A search over biaxial strain in the (001) plane for a given Poisson's ratio in B2SbAs (P-4m2)

We want to find the biaxial strain in the (001) plane at which B2SbAs (P-4m2) has a Poisson's ratio of 0.154, within 0.002. The runs are done with PBEsol, using Quantum ESPRESSO. We should keep in mind that runs can only be made at the following settings: 0, +1.2, +2.4 and +3.6 %.

The first calculation is done at 0 %. It gives 0.166.

With the first run at one end of the range and its value too high, there is only one direction left to search. +1.2 % comes next and yields 0.153.

That lies within the tolerance of the target, so the search ends here.